## Searching among crystals of space group C2/c for a crystal with a chosen mean nearest-neighbour distance

This search looks among 9 crystals of space group C2/c for a mean nearest-neighbour distance of 2.40 Å within 0.01 Å. Each candidate is calculated in turn with PBE in CP2K 2026.2. The mean atomic mass is already known for each candidate and is listed below.

| candidate | mean atomic mass (u) |
|---|---|
| ScCuW2O8 | 50 |
| K2GeO3 | 33 |
| BiVO4 | 54 |
| Ta2NbC3 | 82 |
| Sc3InN4 | 38 |
| AgBiO2 | 87 |
| AuSbS2 | 96 |
| Li2ZrO3 | 26 |
| HfTaVC3 | 74 |

For crystals of space group C2/c, earlier results indicate that mean nearest-neighbour distance is mostly larger where mean atomic mass is higher. The search uses this to pick candidates. A first calculation on AgBiO2 yields 2.28 Å. The value lies below the target. A candidate with a higher mean atomic mass is needed. AuSbS2, at 96 u, gives 2.40 Å. The search is complete after two runs, since this crystal meets the target.